A wanted lattice parameter a for ZrTiSi2 (Pmmm) by adjusting the pressure

The question is which pressure gives ZrTiSi2 (Pmmm) a lattice parameter a of 3.7698 Å, with a tolerance of 0.0050 Å. r2SCAN calculations in VASP 6.6.1 settle it. The available settings are 0, 4, 8, 12 and 16 GPa. No other setting can be run.

A first run at 12 GPa yields 3.7226 Å. It is known that pressure usually shortens the lattice parameters. Because the current value is too low, the next run used 4 GPa and obtained 3.7726 Å. That result is within the tolerance, and the search stops after two runs.